## Searching crystals that contain silver for a given mean nearest-neighbour distance

Our target is a mean nearest-neighbour distance of 2.78 Å, within 0.02 Å, among 11 crystals that contain silver. The mean nearest-neighbour distance is calculated one crystal at a time with LDA in VASP 6.6.1.

For each candidate we already know the mean atomic mass, shown in the table below.

```
candidate,structure,mean atomic mass (u)
Mg2AgRh,Heusler,65
TaNbAg2O6,R-3,59
Cr2CuAgSe4,Cm,74
Eu4InAg3As4,P-6m2,112
GaFeAg2Te4,I-4,106
CuAgSe,Cmcm,83
Al4Ni3Ag,Cmmm,49
GaAgSeO,R3m,68
AgAuHgSiTe4,I-4,130
MgAg2Pt2Pb,Imm2,140
Fe2Co3Ag3,P4mm,77
```

Earlier results give a guide for crystals that contain silver: when the mean atomic mass is higher, the mean nearest-neighbour distance is mostly larger as well.

We begin with GaFeAg2Te4, which gives 2.55 Å. The value is too low. Going to a higher mean atomic mass, the next candidate is MgAg2Pt2Pb at 140 u, giving 2.78 Å. This crystal meets the target, and we stop after two runs.